# Tuning the band gap of Sc2TiPbO6 (R32) by pressure

Calculations with r2SCAN in GPAW serve to establish the pressure at which Sc2TiPbO6 (R32) attains a band gap of 1.62 eV, within 0.01 eV. The available runs are restricted to the settings 0, 3, 6 and 9 GPa.

The first run, at 3 GPa, gives 1.67 eV. The result lies above the target. To establish the direction, a second calculation is carried out at 0 GPa, which yields 1.73 eV.

The last two results, joined by a straight line, reach the target at roughly 5.5 GPa. At 6 GPa, the nearest available setting, the result is 1.62 eV. This meets the target within the tolerance, and the search is concluded.